### The maximum atomic spin moment of Mn3Co3SbAsP (P-6) as a function of pressure: work so far

For Mn3Co3SbAsP (P-6), the task is to tune the pressure until the maximum atomic spin moment is 2.88 μB, within 0.01 μB. Each setting is calculated with PBE in VASP. The calculations can be done at 0, 2.5, 5 and 7.5 GPa and at no other settings.

A first run at 0 GPa yields 3.00 μB. The first run already used the setting at the end of the range, and its value came out too high. Only settings on one side remain, so the next run used 5 GPa, which gave 2.92 μB. From a linear estimate through the last two points, the target lies near 7.5 GPa. We ran the closest available setting, 7.5 GPa, and obtained 2.88 μB. This result is inside the tolerance, so the search is complete.